**Pressure needed to reach a target density in ScS (rock salt)**

For ScS (rock salt), the question is which pressure gives a density of 3.916 g/cm³, within 0.010 g/cm³. Calculations with PBEsol, run in Quantum ESPRESSO 7.5, are used to answer it. For this question, results exist at 0, 2.5, 5 and 7.5 GPa only.

At 0 GPa, the starting point, the result is 3.756 g/cm³.

The value so far is too low. Since pressure raises the density, the next setting to try is 2.5 GPa, which gives 3.838 g/cm³.

A linear estimate from the last two results puts the target near 4.9 GPa. We run the closest available setting, 5 GPa, and obtain 3.915 g/cm³.

This is within the tolerance, so the search ends here.